## The biaxial strain in the (100) plane at which SnSe (Pnma) reaches a desired density

To find where the density of SnSe (Pnma) comes to 6.22 g/cm³, within 0.01 g/cm³, we vary the biaxial strain in the (100) plane and calculate each setting with rev-vdW-DF2 in VASP. Each candidate setting must come from this list: -2.4, -1.6, -0.8 and 0 %.

We start at 0 % and obtain 6.00 g/cm³. So far the result is too low, and physics points the way: stretching a crystal usually lowers its density. The search therefore tries -0.8 % and obtains 6.07 g/cm³. A linear estimate from the last two results points to about -2.51 %. We run the closest setting, -2.4 %, and get 6.23 g/cm³. The value falls inside the tolerance around the target, which ends the search after three runs.